This brief looks among 11 crystals that contain lead for one with a net spin moment per atom of 1.18 μB, with a tolerance of 0.05 μB. Runs use PBE in FLEUR, one candidate at a time. All calculations start from structures relaxed with PBEsol.

For each candidate, the density of states near the Fermi level is already known from earlier calculations:

| candidate | DOS within 0.2 eV of the Fermi level (states/eV per atom) |
|---|---|
| MnAl2RePb2 (P-4m2) | 0.36 |
| Mn3Fe3Pb2 (P-6m2) | 0.76 |
| RuSnPb2O6 (C2/m) | 0.44 |
| Ti2Fe4PbC (R-3m) | 0.91 |
| RuSnPb2O6 (I4/m) | 0.45 |
| MnPb (P2_13) | 0.91 |
| Mn2GaCo4Pb (R-3m) | 0.46 |
| V2SnPbO6 (Fm-3m) | 0.35 |
| Fe2Pb (P6_3/mmc) | 0.93 |
| Fe2Co4GePb (P4/mmm) | 0.68 |
| HgOs4Pb (P-6m2) | 1.17 |

Guide for the choice: in earlier results for crystals that contain lead, crystals with a higher density of states near the Fermi level have mostly had a larger net spin moment per atom. Starting with MnPb, I obtain 1.55 μB. The result is above the target. Next is Mn3Fe3Pb2, whose density of states near the Fermi level is lower at 0.76 states/eV per atom. It gives 1.43 μB. From a straight line through the two latest results, the target lies near a density of states near the Fermi level of 0.45 states/eV per atom. RuSnPb2O6 (I4/m), with 0.45 states/eV per atom, is closest and gives 0.20 μB. A straight line through the last two results puts the target at a density of states near the Fermi level of about 0.70 states/eV per atom. Of those left, Fe2Co4GePb comes nearest (0.68 states/eV per atom), and it gives 1.19 μB. This crystal fits the requirement. Search complete.